We want the volume per atom of SiS2 (Ibam) to equal 34.367 Å³, within 0.500 Å³. The setting we vary is the share of S replaced by Te. Each run is an r2SCAN+D3(BJ) calculation in VASP. Only the following settings can be chosen for a run: 0, 12.5, 50, 75 and 100 %.

The first run is at 75 %. It gives 33.019 Å³. The target is higher than this. With only one run, the direction is unknown. So we also calculate at 50 %, which yields 30.401 Å³. The last step went the wrong way. So we move to the other side, to 100 %. It gives 34.691 Å³. This value lies within the tolerance. The search ends after three runs.

The next table repeats each run from the steps above. The rows follow the order of the runs.

```
share replaced (%)  volume per atom (Å³)
75                                33.019
50                                30.401
100                               34.691
```